Selection of a crystal by elastic constant C12 from crystals of space group P-42m

Which of 13 crystals of space group P-42m has an elastic constant C12 of 37 GPa, within 4 GPa? We calculated the elastic constant C12 with PET-OMat-S in UPET, one candidate at a time.

The volume per atom of each candidate, known from earlier calculations, is listed in the following table.

```json
[
  {"candidate": "Al2GaInN4", "volume per atom (Å³)": 12.142},
  {"candidate": "Zn2CdHgS4", "volume per atom (Å³)": 23.182},
  {"candidate": "Zn3Al5Au4", "volume per atom (Å³)": 18.757},
  {"candidate": "ZnGa6SiN8", "volume per atom (Å³)": 11.490},
  {"candidate": "Ga4SbAs2P", "volume per atom (Å³)": 24.549},
  {"candidate": "Si14SnPb", "volume per atom (Å³)": 22.267},
  {"candidate": "AlGa2BN4", "volume per atom (Å³)": 9.827},
  {"candidate": "ScAl2InN4", "volume per atom (Å³)": 12.838},
  {"candidate": "CaCdCu4Sn2S8", "volume per atom (Å³)": 22.194},
  {"candidate": "Cd3Cu3P4", "volume per atom (Å³)": 19.679},
  {"candidate": "NaLi2ZrCuSe4", "volume per atom (Å³)": 26.712},
  {"candidate": "Al4As2PN", "volume per atom (Å³)": 18.850},
  {"candidate": "YAl2GaN4", "volume per atom (Å³)": 12.715}
]
```

The choice of candidates was guided by earlier results for crystals of space group P-42m, in which a larger volume per atom mostly goes with a lower elastic constant C12.

The first candidate, CaCdCu4Sn2S8, gives an elastic constant C12 of 55 GPa. With the value above the target, the search moved to Ga4SbAs2P, a crystal with a larger volume per atom (24.549 Å³), which gives 38 GPa. This agrees with the target of 37 GPa within the tolerance, so this crystal is the one sought, identified after two runs.